Which of 10 crystals of space group Cmmm that contain nitrogen has a density of 6.5 g/cm³, within 0.2 g/cm³? The search answers this by calculating one candidate at a time with PBEsol in Quantum ESPRESSO 7.5. For every candidate, the mean atomic mass is already known. It is given in the table below.

```
candidate,mean atomic mass (u)
Nb2Cr3WN6,50.81
Zr4CN3,52.37
ZrTiN2,41.78
Sc2AlInN4,35.97
AlGaIn2N4,47.80
YSc5N6,33.14
Sc3InN4,38.21
Hf4CN3,96.00
Si4CN3,20.80
Ti4CN,36.25
```

Within crystals of space group Cmmm that contain nitrogen, the density is mostly higher where the mean atomic mass is higher. This rule from earlier results directs the search.

1. A first calculation for Hf4CN3 yields a density of 13.7 g/cm³.
2. The value is above the target. The next candidate should have a lower mean atomic mass. AlGaIn2N4 has 47.80 u, and it gives 7.2 g/cm³.
3. A linear estimate from the last two results gives a mean atomic mass of about 42.61 u. The closest remaining candidate is ZrTiN2, with 41.78 u. Its result is 6.5 g/cm³.

The result matches the target of 6.5 g/cm³ within the tolerance. The search ends with this crystal.